# A crystal with a set mean nearest-neighbour distance among crystals of three elements

Candidates: 10 crystals of three elements. Wanted: a mean nearest-neighbour distance of 2.59 Å, tolerance 0.03 Å. The mean nearest-neighbour distance is computed candidate by candidate with LDA in SIESTA 5.4.2.

Each candidate's mean atomic mass is known in advance:

\begin{tabular}{lrr}
\hline
candidate & structure & mean atomic mass (u) \\
\hline
Al2AsP & P3m1 & 39.96 \\
Ga5As4N & R3m & 66.23 \\
HgCdSe2 & P4/mmm & 117.74 \\
Zr2TiSe6 & R-3 & 78.24 \\
Cu2SeS & P3m1 & 59.53 \\
Ga5As3N2 & Imm2 & 60.14 \\
CaMgSe2 & C2/m & 55.58 \\
ScRuP & P-62m & 59.00 \\
YScO3 & R-3 & 36.37 \\
NaLi2Te3 & P-62m & 69.94 \\
\hline
\end{tabular}

The search relies on earlier results for crystals of three elements. In these, the mean nearest-neighbour distance is mostly larger where the mean atomic mass is higher. The search starts with YScO3, which gives 2.08 Å. The value is too low, so the search moves to a higher mean atomic mass. Zr2TiSe6 has 78.24 u, and its result is 2.59 Å. This crystal fits. The search is complete after two runs.